**Searching crystals of space group P222 for a target lattice parameter b**

Using MACE-MPA-0 in MACE, we calculate the lattice parameter b of 9 crystals of space group P222 one after another until one reaches 6.30 Å within 0.02 Å.

The table collects the mean atomic mass of the candidates, which we know before starting.

```
candidate    mean atomic mass (u)
GaInCdSe4                    87.5
GaInCdTe4                   115.3
RbYCdN2                      63.0
CsRbY2Cd2N4                  67.7
CuAgHgI4                    125.7
HfTiNbGeO8                   43.3
LiCuHgI4                    111.2
CsYCdN2                      72.4
KCuHgI4                     115.8
```

In earlier results for crystals of space group P222, the lattice parameter b is mostly larger where the mean atomic mass is higher. This guides which candidate we examine next.

Starting with CsRbY2Cd2N4, we find a lattice parameter b of 6.21 Å. Being below the target, this points to a crystal with a higher mean atomic mass, and CsYCdN2, at 72.4 u, yields 6.20 Å. For CsYCdN2, the value departs from the target instead of approaching it, so mean atomic mass only partly guides the choice. We proceed with further candidates. Since the result is too low, the next candidate has a higher mean atomic mass. For GaInCdSe4 (87.5 u), we obtain 5.87 Å. Here GaInCdSe4 breaks the expected trend, ending further from the target, and mean atomic mass therefore cannot decide alone. The search continues. Being below the target, this points to a crystal with a higher mean atomic mass, and GaInCdTe4, at 115.3 u, yields 6.29 Å. This crystal meets the requirement, and no further candidates need checking.